Problem: at which pressure does the maximum zone-centre phonon frequency without LO shift of HfC (rock salt) reach 432.30 cm⁻¹, within 2.00 cm⁻¹? Calculations with PET-OMAD-S in UPET 0.3.1 answer this. Runs can be done only at 0, 4, 8 and 12 GPa.

The first run, at 0 GPa, gives 400.62 cm⁻¹. Result of the first run: too low, at an extreme setting. That leaves the settings on one side only. Next: 8 GPa, which gives 431.85 cm⁻¹. Since this lies within the tolerance of the target value, no further runs are needed.